# Finding the biaxial strain in the (0001) plane that gives TaN (WC type) a chosen density

For TaN (WC type), we look for the biaxial strain in the (0001) plane that gives a density of 14.707 g/cm³ (within 0.020 g/cm³). Calculations with PBE in CP2K will tell us. The answer must come from the settings we can actually run. Those are -0.5, 0, +0.5 and +1 %, and only those.

We begin with a run at -0.5 %. It returns 15.075 g/cm³.

So far the value is too high. Since stretching a crystal usually lowers its density, the search moves to +0.5 %. That run gives 14.824 g/cm³.

From a straight line through the last two results, we expect the target near +0.97 %. The nearest setting on offer is +1 %. There we get 14.701 g/cm³.

The result lies within the tolerance. The search is over after three runs.